This search asks which of 10 crystals of three elements has a maximum zone-centre phonon frequency without LO shift of 867.63 cm⁻¹, within 20.00 cm⁻¹. We calculate the maximum zone-centre phonon frequency without LO shift with SevenNet-0 in SevenNet, one candidate at a time. From earlier calculations, the mean nearest-neighbour distance of every candidate is known:

```
candidate	structure	mean nearest-neighbour distance (Å)
WMoN2	Pmm2	2.18
Ni3Ag3Sn2	Pmm2	2.71
Cu2SeS	P3m1	2.30
HfNbO4	Pc	2.09
Ag2AuSn	P3m1	2.89
YAl7N8	Cmmm	2.00
CuAgSn2	P3m1	2.80
SrHfO3	cubic perovskite	2.24
ZrTiNi2	Heusler	2.70
Ni2CuPt12	I4/m	2.70
```

In earlier results, crystals of three elements whose mean nearest-neighbour distance is larger mostly show a maximum zone-centre phonon frequency without LO shift that is lower. The choice of candidates relies on this.

We start with WMoN2, whose maximum zone-centre phonon frequency without LO shift comes out as 507.74 cm⁻¹. To raise the value, the next candidate is YAl7N8, with a smaller mean nearest-neighbour distance of 2.00 Å. It gives 876.08 cm⁻¹. The result falls within the tolerance of the target, so this crystal is the one sought, found after two runs.